**Identification of a crystal with a specified ionisation energy among films with (001) faces**

Among 12 films with (001) faces, a crystal with an ionisation energy of 6.6 eV (tolerance 0.1 eV) was sought. Each candidate was calculated in turn with PBEsol in VASP.

Earlier calculations had given the following values of mean nearest-neighbour distance for the candidates.

```
candidate       crystal structure    film  mean nearest-neighbour distance (Å)
NaClO4(001)                  Cmcm  14.2 Å                                1.610
MgWO4(001)                   P2/c   7.4 Å                                1.850
Cd2P3I(001)                  C2/c   3.7 Å                                2.428
SnO2(001)                  rutile   9.6 Å                                2.010
KF(001)                 rock salt  21.2 Å                                2.644
TaAgS3(001)                  Pnma  12.3 Å                                2.361
Pb4TeSe2S(001)               C2/m  21.3 Å                                2.901
TiO2(001)                    Pbcn   4.9 Å                                1.802
ScTaO4(001)                  P2/c   5.1 Å                                1.897
GeO2(001)                P4_12_12  10.8 Å                                1.727
MnO2(001)                  rutile   5.7 Å                                1.773
MgNb2O5(001)                 Cmcm   4.9 Å                                1.882
```

Among films with (001) faces, earlier data showed mean nearest-neighbour distance and ionisation energy mostly moving in opposite directions: a larger mean nearest-neighbour distance usually meant a lower ionisation energy. Candidates were picked accordingly. MgWO4(001) was calculated first. Its ionisation energy came out at 6.9 eV. The value was above the target. SnO2(001) followed, with a larger mean nearest-neighbour distance of 2.010 Å, and yielded 6.6 eV. The requirement was met, and no further crystals were examined.